Which of 10 crystals that contain vanadium has a volume per atom of 15.81 Å³, within a tolerance of 0.40 Å³? To answer this, the volume per atom is computed for each candidate in turn with vdW-DF-cx in SIESTA 5.4.2.

Each candidate's mean atomic mass has been determined previously and is shown below.

```
candidate  structure  mean atomic mass (u)
HfV        CsCl type                 114.7
VAlBi         P3_112                  95.6
RbVCuN2        P-4m2                  45.6
ScVF6          P-31m                  26.2
VC         rock salt                  31.5
TaV5N6         P-6m2                  43.3
TaVWP3            Cm                  84.8
SrVAs2        P2_1/c                  72.1
HfVW2S8         Pmm2                  71.1
TaVSi2Ge2         C2                  72.2
```

In crystals that contain vanadium, a higher mean atomic mass has usually been associated with a larger volume per atom. This observation, limited to crystals that contain vanadium, guides the order in which candidates are examined.

1. The first calculation concerns HfVW2S8 and yields a volume per atom of 18.29 Å³.
2. Because this value is above the target, the next calculation concerns RbVCuN2, whose mean atomic mass is lower, at 45.6 u. It returns 15.91 Å³.

The value lies within the tolerance of the target, and the crystal sought has been identified after two runs.